Setting the band gap of Cd2SeS (P-4m2) by biaxial strain in the (001) plane

Task: find the biaxial strain in the (001) plane at which the band gap of Cd2SeS (P-4m2) reaches 0.709 eV, within 0.010 eV. Calculations use BLYP in Quantum ESPRESSO 7.5. All geometries come from a prior relaxation with PBEsol. We can run at 0, +1.5, +3 and +4.5 % and at no other setting.

First run, at 0 %: 0.761 eV. Run one was made at an extreme setting and came out too high. That leaves settings on one side only. +1.5 % is next, with a result of 0.716 eV. The target was 0.709 eV. This result is within the tolerance, so the search stops.